# The biaxial strain in the (001) plane required for a chosen density in Y3Au3Sb4 (I-43d)

For Y3Au3Sb4 (I-43d), which biaxial strain in the (001) plane brings the density to 9.191 g/cm³, within 0.020 g/cm³? Each trial is a PET-MAD-S 1.6 calculation in UPET. The available settings are -2.4, -1.2, 0, +1.2 and +2.4 %. There are no runs at any other setting.

The first calculation, at -2.4 %, yields 9.436 g/cm³. The value so far is too high. Since stretching a crystal usually lowers its density, the next setting to try is 0 %, on the side that this points to. It gives 9.199 g/cm³. That is within the tolerance, so the search stops here.